We search 8 crystals of space group Imm2 for a formation energy of -1.710 eV/atom, within 0.030 eV/atom. One candidate is calculated at a time, with SevenNet-0 in SevenNet. The table lists the volume per atom of each candidate from earlier calculations.

| candidate | volume per atom (Å³) |
|---|---|
| Pt3Ru | 15.311 |
| AlGaTlSb3 | 33.115 |
| W3MoSi7Ge | 13.905 |
| AlGa3InP5 | 21.838 |
| AlGa4N5 | 11.505 |
| CuSiO3 | 8.920 |
| AlGa3InSb5 | 31.366 |
| AlGa3InAs5 | 24.835 |

The search relies on a rule for crystals of space group Imm2. From earlier results, those with a larger volume per atom mostly show a higher formation energy.

The search begins with AlGa3InSb5, which gives -0.140 eV/atom. The result is above the target. Next is CuSiO3, whose volume per atom is smaller, at 8.920 Å³. It gives -1.690 eV/atom. This is the one that was looked for. The search stops after two runs.